### Finding the biaxial strain in the (001) plane that gives NbPb2SbO6 (Amm2) a chosen minimum direct gap

The aim is to set the biaxial strain in the (001) plane so that NbPb2SbO6 (Amm2) reaches a minimum direct gap of 1.996 eV, to within 0.010 eV. Calculations with PBEsol in VASP are used for this. Calculations can be run at 0, +0.8, +1.6 and +2.4 %, and at no other setting.

The first run is at 0 %. It gives 2.067 eV. The first setting was the outermost one available. Its value was too high. So the remaining choices all lie on one side. We try +1.6 % next and obtain 1.939 eV. From the last two runs, a linear estimate gives roughly +0.89 %. The closest setting we can use is +0.8 %. There the value is 2.001 eV. Done. At +0.8 % we get 2.001 eV, which meets the target of 1.996 eV.